Target mean nearest-neighbour distance for TaAl3 (I4/mmm): search over thickness of a film with (100) faces

For TaAl3 (I4/mmm), the thickness of a film with (100) faces giving a mean nearest-neighbour distance of 2.666 Å within 0.002 Å is located by calculations with r2SCAN in the unnamed plane-wave code. Calculations are available only at the following settings: 3.8, 7.7, 11.5 and 15.3 Å.

The first run, at 7.7 Å, gives 2.694 Å. Being too high, and with the direction not yet known from one run, the result calls for a second run at 15.3 Å. This gives 2.698 Å. Moving in the opposite direction, the next run at 3.8 Å gives 2.666 Å, as the previous step led away from the target. This lies within the tolerance of the target value, and the search ends here.

The table below lists all runs described above, in the order in which they were made.

| thickness (Å) | mean nearest-neighbour distance (Å) |
|---|---|
| 7.7 | 2.694 |
| 15.3 | 2.698 |
| 3.8 | 2.666 |